# Picking from crystals of four elements the crystal closest to a target formation energy

Question: which of 8 crystals of four elements has a formation energy of -0.488 eV/atom, within 0.080 eV/atom? We calculate the formation energy with r2SCAN in VASP, one candidate at a time.

From earlier calculations, the mean nearest-neighbour distance of each candidate is already known:

\begin{tabular}{lrr}
\hline
candidate & structure & mean nearest-neighbour distance (Å) \\
\hline
ZrTi6C2N5 & Cm & 2.105 \\
Na2TaNbSe6 & R3 & 2.510 \\
HgPb5Te3S3 & P3m1 & 2.858 \\
AlGa2InO6 & R3 & 1.930 \\
TaNbBiAs & Cm & 2.674 \\
LuVPb2O6 & P4/mmm & 2.133 \\
Cs2Cd2Br3Cl3 & R-3m & 2.915 \\
Cu3AgSb4S8 & Pm & 2.354 \\
\hline
\end{tabular}

The choice is guided by earlier results for crystals of four elements, in which a larger mean nearest-neighbour distance mostly meant a higher formation energy.

The first run, for ZrTi6C2N5, gives -1.715 eV/atom.

Below target. Next is TaNbBiAs, with a larger mean nearest-neighbour distance of 2.674 Å. Result: -0.148 eV/atom.

The last two results, on a straight line, point to a mean nearest-neighbour distance of about 2.551 Å. Na2TaNbSe6 is closest with 2.510 Å and gives -0.891 eV/atom.

After three runs, the search ends without a match. The rule behind the search, together with the results, puts the mean nearest-neighbour distance of the wanted crystal between 2.510 Å and 2.674 Å, and no candidate we have not yet tried lies in that interval. The nearest result was for TaNbBiAs, with -0.148 eV/atom.